The task is to find the biaxial strain in the (001) plane that gives Nb3W2Mo2 (Fmm2) a volume per atom of 16.381 Å³. The result may differ from the target by 0.020 Å³. Each run uses PBEsol in Quantum ESPRESSO. Runs can be carried out at 0, +0.75, +1.5 and +2.25 % and at no other settings.

At 0 %, the first run gives 16.265 Å³.

The current value is too low. From physics, stretching a crystal usually gives it more volume. The search therefore moves to +1.5 %. This run gives 16.486 Å³.

By a linear estimate, the target lies at about +0.79 %. We take the nearest available setting, +0.75 %. The result is 16.372 Å³.

The result lies within the tolerance. The search took three runs in total.